Which of 12 crystals that contain arsenic has a transverse speed of sound of 3.003 km/s, within 0.080 km/s? To find out, I calculated the transverse speed of sound of the candidates one at a time with MACE-MPA-0 in MACE. For each candidate, the mean nearest-neighbour distance has been calculated previously and is given in the following table.

| candidate | mean nearest-neighbour distance (Å) |
|---|---|
| AlB2Sb2As (P3m1) | 2.24 |
| Al3AsP2 (Cm) | 2.39 |
| In6SbAs5 (P3m1) | 2.69 |
| AlInAs2 (Amm2) | 2.76 |
| Li2TaAsO6 (P4/m) | 1.98 |
| Cd2AsI (R-3m) | 2.93 |
| Fe2SbAsS2 (Pc) | 2.28 |
| Al4AsP3 (P-43m) | 2.39 |
| Al5Ga3As7P (Cm) | 2.45 |
| AlGa5In2As8 (Cm) | 2.50 |
| YAs (rock salt) | 2.92 |
| Al12BiSb4AsP6 (Cm) | 2.45 |

Among crystals that contain arsenic, a larger mean nearest-neighbour distance has mostly gone together with a lower transverse speed of sound in earlier results, and this guided the search.

The first candidate was Fe2SbAsS2, for which the transverse speed of sound came out as 3.665 km/s.

That is too high, so I took a crystal with a larger mean nearest-neighbour distance next: AlGa5In2As8, with a mean nearest-neighbour distance of 2.50 Å. It gave 2.343 km/s.

As the value was too low, I moved to Al4AsP3, whose mean nearest-neighbour distance of 2.39 Å is smaller. It gave 4.004 km/s.

This value is too high. A larger mean nearest-neighbour distance was called for, so I chose Al5Ga3As7P, at 2.45 Å, which gave 2.975 km/s.

This is the crystal I was looking for, so the search ends here.